Among 12 crystals that contain yttrium, we want one whose maximum zone-centre phonon frequency without LO shift is 222.2 cm⁻¹, within 30.0 cm⁻¹. The maximum zone-centre phonon frequency without LO shift is calculated for each candidate in turn, with SevenNet-l3i5 in SevenNet 0.13.0.

Earlier calculations give the following mean nearest-neighbour distance for each candidate.

```
candidate  structure  mean nearest-neighbour distance (Å)
YNbO4           Cmmm                                 2.05
YNbCd2O6       Fm-3m                                 2.21
Y2TaNbO8          C2                                 1.98
Y6AlGaN8        C2/m                                 2.34
YMg        CsCl type                                 3.29
LaYSc2O6        P3m1                                 2.19
YSc4Al2N7       I4mm                                 2.11
LuYAl2O6       I-42m                                 1.97
YP         rock salt                                 2.84
YGa2BN4           Pm                                 1.81
Na3CaYSe4      P-43m                                 2.82
Y2Sc3AlN6       P3m1                                 2.27
```

The choice is guided by earlier results for crystals that contain yttrium, where a larger mean nearest-neighbour distance usually came with a lower maximum zone-centre phonon frequency without LO shift. First up is YGa2BN4, with a maximum zone-centre phonon frequency without LO shift of 1020.4 cm⁻¹. The result is above target, so a larger mean nearest-neighbour distance is called for. YMg has 3.29 Å and comes out at 180.4 cm⁻¹. Too low. Next is YP, whose mean nearest-neighbour distance is smaller at 2.84 Å, and it gives 217.9 cm⁻¹. This is the crystal we were looking for, so the search stops after three runs.